In this example, runs with PBEsol in the unnamed code are made at different settings of thickness of a film with (001) faces until the mean nearest-neighbour distance of PtSbAs (P2_13) lies within 0.002 Å of 2.483 Å. Only the settings 6.2, 9.3, 12.4 and 15.6 Å can be computed.

The first run, at 15.6 Å, gives 2.521 Å.

An extreme setting was used first, and the value it produced is above the target. Because no setting lies further out, the search proceeds inward to 9.3 Å, which gives 2.501 Å.

Continuing in the same direction, the next run is at 6.2 Å, giving 2.483 Å.

Since this value is within the tolerance, no further run is needed. In total, the search took three runs.